At which biaxial strain in its plane does the minimum optical phonon frequency of P (single layer) reach 135.4 cm⁻¹, within 0.9 cm⁻¹? I ran PBE calculations in GPAW to find out. For this check, the available settings are -1.6, -0.8, 0, +0.8 and +1.6 %, so the answer has to come from one of those.

Starting point 0 %, result 137.5 cm⁻¹.

The value is above the target, but one run says nothing about the slope. A second run at +1.6 % gives 144.6 cm⁻¹.

Drawing a straight line through the last two results puts the target near -0.47 %. I ran the nearest setting, -0.8 %, and got 132.8 cm⁻¹.

Neither -0.8 % nor 0 % gets within the tolerance, although the target of 135.4 cm⁻¹ lies between their results and the two settings are neighbours. Closest result: 137.5 cm⁻¹, from 0 %. By linear interpolation the target corresponds to about -0.36 %.

All runs described above are collected in the table below, in run order.

| strain (%) | min. optical phonon at Γ (cm⁻¹) |
|---|---|
| 0 | 137.5 |
| 1.6 | 144.6 |
| -0.8 | 132.8 |